Calculations with WC in FLEUR are used to find out which pressure brings the band gap of GaP (zinc blende) to 1.412 eV, to within 0.008 eV. For the relaxation of the crystal structures, PBEsol was used, a different method from the one behind these values. It should be kept in mind that runs are possible only at 0, 2, 4 and 8 GPa.

At 0 GPa, the first calculation gives 1.451 eV. Since the first result was too high and it came from the setting at the very end of the range, the search had to move in the only direction left. This led to 4 GPa, which gave 1.370 eV. Drawing a straight line through the last two results puts the target at about 1.9 GPa. The closest available setting is 2 GPa, and there the value is 1.410 eV. This is within the tolerance of the target, so the search ends here.